Among 16 crystals of space group Imm2, we seek one with a band gap of 0.43 eV (within 0.08 eV). Candidates are calculated singly, with LDA in CP2K, until one meets this.

Earlier calculations give the formation energy for every candidate, as set out in the following table.

| candidate | formation energy (eV/atom) |
|---|---|
| Si2Ge3Sn | 0.05 |
| MgCd2S3 | −0.93 |
| Zn3Hg2SeS4 | −0.62 |
| GeSn2C2 | 0.79 |
| ZrSiGeSnO8 | −2.54 |
| GaB7PN7 | −0.43 |
| Mg3Te2Se | −0.93 |
| Ga3Sb2As | −0.19 |
| Zn5TeSeS3 | −0.75 |
| Ga3As2P | −0.36 |
| Si3Ge5Sn2 | 0.05 |
| Mg2Cd3O5 | −1.72 |
| Si5GeC4 | 0.02 |
| Si4GeC | 0.31 |
| Si3Ge5Pb2 | 0.14 |
| ZnCdHgSe3 | −0.46 |

For crystals of space group Imm2, previous results indicate that the band gap is mostly smaller where the formation energy is higher. The search makes use of this when choosing the next crystal.

First, GaB7PN7 is calculated, giving 0.00 eV. Since the value falls short of the target, the next candidate should have a lower formation energy. This is MgCd2S3, at −0.93 eV/atom, which yields 1.50 eV. Assuming a straight line through the last two results gives an estimated formation energy of −0.57 eV/atom. Of the candidates still open, Zn3Hg2SeS4, with −0.62 eV/atom, is closest. It gives 0.42 eV. This crystal meets the requirement, and the search is complete.